Calculations with HSE06, run in VASP, were set up to find the biaxial strain in the (100) plane at which the minimum direct gap of CuBSe2 (I-42d) reached 2.45 eV, give or take 0.01 eV. Only a fixed set of settings was available for the simulations: -0.5, 0, +0.5 and +1 %.

At 0 %, the starting point, the result was 2.41 eV. The first value was too low. Without knowing which way to move, we ran a second calculation at +1 %, which gave 2.49 eV.

A straight line through the last two runs reached the target at about +0.50 %. The nearest available setting was +0.5 %, which gave 2.45 eV. With that, the target of 2.45 eV was met, and the search stopped.